Which of these 10 crystals that contain boron has a band gap of 1.45 eV, within 0.09 eV? The band gap is calculated with revTPSS in VASP, one candidate at a time. Before these calculations, all structures had been relaxed with PBE.

Here is the mean atomic mass of every candidate, known beforehand:

```
candidate    structure  mean atomic mass (u)
B3SbP2              Cc                 36.02
BN         zinc blende                 12.41
AlGaBP3         C222_1                 33.41
GaBSb2             R3m                 81.01
GaBAs2             R3m                 57.59
GaBSbAs            R3m                 69.30
ScAl2BN4            Pm                 20.72
ScAl2BN4          P3m1                 20.72
HfB2            P6/mmm                 66.70
YAlBN3            P3m1                 28.12
```

In earlier results for crystals that contain boron, the ones with a higher mean atomic mass have mostly had a smaller band gap. We use this to pick the next candidate.

First up is ScAl2BN4 (P3m1). Its band gap comes out at 2.34 eV.

Since that is too high, we pick B3SbP2, whose mean atomic mass is higher at 36.02 u. Its result is 0.80 eV.

From the last two results, a straight line suggests a mean atomic mass of roughly 29.56 u. We try YAlBN3 (28.12 u), the nearest remaining, and get 1.41 eV.

So this is the crystal we were looking for.